We searched for the number of layers that brought the band gap of GaInS2 (R3m) to 1.5 eV, to within 0.1 eV, using PBE+D3(BJ) calculations in VASP 6.6.1. Only a fixed set of settings was available for the simulations: 1, 2, 3 and 4 layers.

The first run, at 3 layers, gave 1.2 eV. Since the result fell short and a single run said nothing about the direction, 1 layer was tried next. It gave 2.0 eV. The target lay between the results at 1 layer and 3 layers, so the next run was at 2 layers, between them. It gave 1.5 eV. This result fell within the tolerance, so no further runs were needed. In all, the search took three runs.

All of these runs are collected in the following table, in the order they were carried out.

| layers | band gap (eV) |
|---|---|
| 3 | 1.2 |
| 1 | 2.0 |
| 2 | 1.5 |